Identification of a crystal with a target surface energy among films with (11-20) faces

Among 8 films with (11-20) faces, the one with a surface energy of 2.1 J/m², within 0.1 J/m², was sought. The surface energy was calculated for one candidate at a time at the PBEsol level with GPAW 26.7.0. Values of the mean nearest-neighbour distance are available from earlier calculations for all candidates and are collected in the following table.

| candidate | crystal structure | film | mean nearest-neighbour distance (Å) |
|---|---|---|---|
| TiTaC2(11-20) | R-3m | 9.3 Å | 2.1239 |
| HgCdTe2(11-20) | P3m1 | 4.6 Å | 2.7258 |
| ScInN2(11-20) | P3m1 | 5.3 Å | 2.0466 |
| AlInAs2(11-20) | P3m1 | 4.1 Å | 2.4577 |
| Ge2SnSe3(11-20) | P3m1 | 8.0 Å | 2.6097 |
| CoCuSi4(11-20) | R-3m | 5.8 Å | 2.3235 |
| AlCdAsSe(11-20) | R3m | 4.1 Å | 2.4362 |
| MnCdTeSe(11-20) | R3m | 6.5 Å | 2.5561 |

The choice of the next candidate was based on earlier results for films with (11-20) faces, according to which a larger mean nearest-neighbour distance is mostly accompanied by a lower surface energy. The first candidate was MnCdTeSe(11-20), for which a surface energy of 0.3 J/m² was obtained. The value being below the target, the next candidate was CoCuSi4(11-20), which has a smaller mean nearest-neighbour distance (2.3235 Å). It gave 1.5 J/m². Since the value fell short of the target, TiTaC2(11-20), with a smaller mean nearest-neighbour distance of 2.1239 Å, was calculated next, yielding 3.9 J/m². The search did not yield the wanted crystal. According to the rule followed and the results collected, its mean nearest-neighbour distance should lie between 2.1239 Å and 2.3235 Å. No candidate that remains untried has a mean nearest-neighbour distance in this interval. The closest result was obtained for CoCuSi4(11-20), for which 1.5 J/m² was computed.